The strain along [0001] under uniaxial stress is sought at which the density of TaN (WC type) comes to 14.585 g/cm³ (tolerance 0.020 g/cm³). Method: r2SCAN+SOC in the unnamed plane-wave code. The available settings are 0, +1.5, +3 and +4.5 %, and no others.

A first run at 0 % yields 15.049 g/cm³. The current value is too high. As stretching a crystal usually lowers its density, +3 % is the setting to try next. It gives 14.747 g/cm³. Drawing a straight line through the last two results gives roughly +4.6 %. The closest setting, +4.5 %, yields 14.594 g/cm³. The result is close enough to 14.585 g/cm³, so the search is complete after three runs.